**Matching a required electron affinity among films with (100) faces that contain selenium**

Which of 8 films with (100) faces that contain selenium reaches an electron affinity of 4.080 eV, within 0.040 eV? Candidates are calculated one after another with HSE03 in VASP 6.6.1. Geometries come from an earlier relaxation with PBEsol. The table lists the band gap of every candidate, taken from earlier calculations.

<table>
<tr><th>candidate</th><th>crystal structure</th><th>film</th><th>band gap (eV)</th></tr>
<tr><td>Zn5TeSe2S2(100)</td><td>Imm2</td><td>8.0 Å</td><td>2.305</td></tr>
<tr><td>Hg3Te2Se(100)</td><td>I-4m2</td><td>6.8 Å</td><td>1.096</td></tr>
<tr><td>LaCuSeO(100)</td><td>P4/nmm</td><td>4.0 Å</td><td>1.901</td></tr>
<tr><td>Ag2Se(100)</td><td>P2_12_12_1</td><td>9.0 Å</td><td>1.763</td></tr>
<tr><td>GaCu2BSe4(100)</td><td>I-4</td><td>10.8 Å</td><td>0.717</td></tr>
<tr><td>Te2Se(100)</td><td>C2</td><td>14.4 Å</td><td>0.809</td></tr>
<tr><td>Zn3CdHgSe5(100)</td><td>Imm2</td><td>8.2 Å</td><td>1.914</td></tr>
<tr><td>MgHg2SeS2(100)</td><td>I-4m2</td><td>8.4 Å</td><td>1.720</td></tr>
</table>

Among films with (100) faces that contain selenium, a larger band gap has mostly gone with a smaller electron affinity in earlier results. The search uses this to choose candidates.

1. Zn3CdHgSe5(100) is calculated first and gives 3.945 eV.
2. Ag2Se(100) follows, chosen for its smaller band gap of 1.763 eV. Result: 4.065 eV.

The result lies within the tolerance, so the search stops at this crystal.